# Screening crystals that contain gallium for a target band gap

Sought among 9 crystals that contain gallium: a band gap of 1.494 eV, within 0.070 eV. Candidates are calculated one at a time with PBEsol in FLEUR. Before these calculations, all structures were relaxed with PBE. Already known mean atomic mass per candidate:

| candidate | structure | mean atomic mass (u) |
|---|---|---|
| NbGaPb2O6 | P4/mmm | 67 |
| Y2AlGaO6 | R-3 | 37 |
| GaInSb2 | R3m | 107 |
| YGaN2 | P4/mmm | 47 |
| YSc2AlGaInN6 | C2 | 40 |
| Ti4Al3Ga | Pmmm | 43 |
| Ga2Ge2Te5 | Cm | 103 |
| GaIn2N3 | P-3m1 | 57 |
| AlGaSbN | R3m | 58 |

The search is guided by earlier results for crystals that contain gallium: where the mean atomic mass is higher, the band gap is mostly smaller.

Candidate 1 is Ga2Ge2Te5, with a band gap of 0.000 eV.

Below the target, so a lower mean atomic mass is tried next. AlGaSbN, at 58 u, gives 0.000 eV.

Since the target is undershot, the next candidate is YSc2AlGaInN6, whose mean atomic mass is lower at 40 u, and it returns 1.627 eV.

A straight line through the last two results puts the target at a mean atomic mass of about 41 u. Nearest among those left is Ti4Al3Ga (43 u), giving 0.000 eV.

Search ended without a match after four runs. The results so far and the search rule place the wanted mean atomic mass between 40 u and 43 u, but no untried candidate falls in that range. Closest result: YSc2AlGaInN6, with 1.627 eV.